We look for the pressure at which FeAs2 (Pnnm) has a mean nearest-neighbour distance of 2.252 Å. A deviation of up to 0.004 Å is accepted. The calculations use PET-OMAD-S in UPET. Calculations are available only at 0, 5, 10 and 20 GPa.

The first setting tried is 0 GPa. The calculation gives 2.333 Å. The current value is too high. From physics, pressure usually brings the atoms closer together. The search therefore moves to 10 GPa. This run gives 2.288 Å. A straight line through the last two runs reaches the target at about 18.0 GPa. The nearest available setting is 20 GPa. It gives 2.254 Å. The result lies within the tolerance. The search took three runs in total.